### Crystals of space group P3m1 that contain selenium: selection by Grüneisen parameter

Search across 9 crystals of space group P3m1 that contain selenium. Target Grüneisen parameter: 0.724 ± 0.010. Each candidate is run with PBEsol in VASP 6.6.1. Debye temperature of the candidates, from earlier calculations:

| candidate | elastic Debye temperature (K) |
|---|---|
| MgCd2Te2Se | 175.6 |
| MgCd2Se3 | 195.7 |
| MgCdSe2 | 200.2 |
| Zn2HgTeSe2 | 200.3 |
| MgZn2Se3 | 255.4 |
| MgZn2TeSe2 | 231.8 |
| MgBeSe2 | 300.1 |
| MgZnSe2 | 245.6 |
| Cd2SeS | 195.9 |

Earlier results for crystals of space group P3m1 that contain selenium show that a higher Debye temperature mostly comes with a larger Grüneisen parameter. This guides the choice of candidate. Run 1, MgZn2Se3: 0.645. This lies below the target. A crystal with a higher Debye temperature is tried next: MgBeSe2, at 300.1 K. The result is 0.717. Target met. This crystal ends the search after two runs.